At which strain along [1-100] under uniaxial stress does the mean nearest-neighbour distance of Co2NiRuSi8 (R3m) reach 2.3130 Å, within 0.0005 Å? We answer this with PBE calculations in Quantum ESPRESSO 7.5. The choice of settings is limited to -3, -2, -1 and 0 %.

At 0 %, the first calculation yields 2.3169 Å.

It is known that stretching a crystal usually moves its atoms apart. The value so far is too high, so the next run uses -2 %, with a result of 2.3096 Å.

The linear estimate from the last two runs is about -1.1 %. We use the closest setting, -1 %, and get 2.3132 Å.

This falls within the tolerance. The search is complete after three runs.